**Dependence of the lattice parameter a of YH2F (P4/mmm) on pressure**

The aim is to find the pressure at which YH2F (P4/mmm) has a lattice parameter a of 4.05 Å within 0.01 Å, using PBEsol calculations in ABINIT. Runs are available only at 0, 1.5, 3 and 6 GPa.

The first run, at 0 GPa, gives 4.24 Å. Because pressure usually shortens the lattice parameters, a value that is too high calls for a move toward 1.5 GPa. That run gives 4.18 Å. From the last two runs, a straight line places the target at roughly 4.7 GPa, so the nearest available setting, 6 GPa, is run next and gives 4.05 Å. The value falls inside the tolerance, and the search ends here.